### Looking through crystals that contain zinc for a given transverse speed of sound

The goal is a transverse speed of sound of 2.30 km/s, within 0.06 km/s, found among 12 crystals that contain zinc. The transverse speed of sound of each candidate is calculated in turn with PET-OMat-S in UPET.

The table below gives the mean atomic mass of each candidate, which is known beforehand.

| candidate | structure | mean atomic mass (u) |
|---|---|---|
| ZnSe | wurtzite | 72.2 |
| ZnSiN2 | P3m1 | 30.4 |
| Mn3ZnF8 | P-42m | 31.8 |
| LaZn | CsCl type | 102.1 |
| ZnIn2Te2Se2 | Fmm2 | 101.2 |
| ZnGeSbP | I2_12_12_1 | 72.7 |
| MgZnCd2Te4 | Cm | 103.1 |
| Zn7CdTe4Se2S2 | Pm | 81.4 |
| ZnBe3Se4 | P-43m | 51.0 |
| ZnInAsSe | R3m | 83.5 |
| MgZn3CdSe5 | Imm2 | 72.8 |
| Mg3ZnSe4 | P-43m | 56.8 |

Earlier results for crystals that contain zinc show that those with a higher mean atomic mass mostly have a lower transverse speed of sound. We use this to choose the next candidate. The first candidate is MgZnCd2Te4. Its transverse speed of sound comes out at 1.68 km/s. That is too low, so next is a crystal with a lower mean atomic mass. This is Zn7CdTe4Se2S2, at 81.4 u, and it gives 2.09 km/s. Drawing a straight line through the last two results, the target should lie near a mean atomic mass of 70.3 u. The closest remaining candidate is ZnSe (72.2 u), which gave 2.30 km/s. This is the crystal we were looking for, so the search stops here.